The task is to find the pressure at which the minimum direct gap of BN (zinc blende) reaches 9.92 eV, within 0.01 eV. This is answered by calculations with GFN1-xTB in tblite. Runs are possible at 0, 2, 4 and 6 GPa, and at no intermediate or other setting.

The initial calculation at 0 GPa yields 9.88 eV.

The first run, at the extreme setting, gave a value that was too low, which leaves only one direction open. The run at 2 GPa comes next and yields 9.92 eV. The result agrees with the target of 9.92 eV within the tolerance, so the search is complete after two runs.